Task: tune the share of Te replaced by Se until BiSbTe2S (Cm) has a formation energy of -0.2457 eV/atom, within 0.0070 eV/atom. All runs are PET-OMat-S+D3(BJ) in UPET. The available settings are limited to 0, 25, 50, 75 and 100 %, and the answer must be sought among these.

Run 1 at 0 % gives -0.2211 eV/atom. Since the first run already used an extreme setting and its value was too high, the search can only move one way. 50 % is next and gives -0.2773 eV/atom. From a straight line through the two latest results, the target should be near 22 %. At 25 %, the closest option, the result is -0.2429 eV/atom. That is within the tolerance, so the search stops here after three runs.